This search finds the strain along [001] under uniaxial stress that gives Cs2MgH2F2 (I4/mmm) a band gap of 5.003 eV, within 0.010 eV. Each run is an HSE06@PBE calculation in GPAW. All calculations use structures previously relaxed with PBEsol. Calculations are available only at -3, -1.5, 0, +1.5 and +3 %.

Starting at 0 %, the value is 4.952 eV. This is too low, and a single run does not show which way to go. A second run at -3 % gives 5.056 eV. A straight line through the two latest results meets the target near -1.5 %, so the next run uses -1.5 % and gives 5.003 eV. The value falls within the tolerance, and no further runs are needed.